### Which share of Os replaced by Co yields the wanted entropy at 298 K in AlOs (CsCl type)

The goal is the share of Os replaced by Co at which AlOs (CsCl type) has an entropy at 298 K of 26.4 J/(K·mol of atoms), to within 0.3 J/(K·mol of atoms). Each run uses PBEsol in VASP. The choice of setting is limited to 0, 25, 50, 75 and 100 %.

At 100 %, the result is 21.0 J/(K·mol of atoms). The value from the first run is too low. That run used an extreme setting, so every remaining setting lies on one side. We try 50 % next and get 25.1 J/(K·mol of atoms). A linear estimate from the last two points gives about 34 %. We run the closest available setting, 25 %, and get 26.6 J/(K·mol of atoms). This is within the tolerance. The search ends.